## Selection of a crystal from crystals that contain tin by its Young's modulus

Among 15 crystals that contain tin, we look for a Young's modulus of 220.8 GPa, within 8.0 GPa, by computing one candidate at a time with PET-MAD-S 1.6 in UPET.

We list the volume per atom of all candidates, taken from earlier calculations, in the table below.

```
candidate	structure	volume per atom (Å³)
Ni3Sn2P2	R-3m	15.6
La3AgAu3Sn4	Cm	25.2
Si7Ge4Sn	Cm	22.1
Hg2SnS3	Immm	22.0
CuAu2Sn3	C2/m	21.5
K2SnI6	Fm-3m	42.6
IrSnSe	P2_1/c	20.3
HfGe2SnO8	I-4	10.3
Al5GeSn2	P3m1	22.4
MgCdSn3Se5	Cm	25.4
Si6SnC9	P3m1	10.6
Sn5PbC6	P3m1	16.5
Si4SnC5	I-4m2	11.4
Ti4InSnC2	P-6m2	15.0
GeSn5Pb4	Imm2	36.6
```

The choice of candidates follows a trend seen in earlier results for crystals that contain tin. In these, a larger volume per atom usually comes with a lower Young's modulus.

The search begins with Sn5PbC6, which yields 197.6 GPa. This is too low, so we turn to a crystal with a smaller volume per atom: Ti4InSnC2, with a volume per atom of 15.0 Å³, gives 215.7 GPa. This makes it the crystal sought, and the search stops here.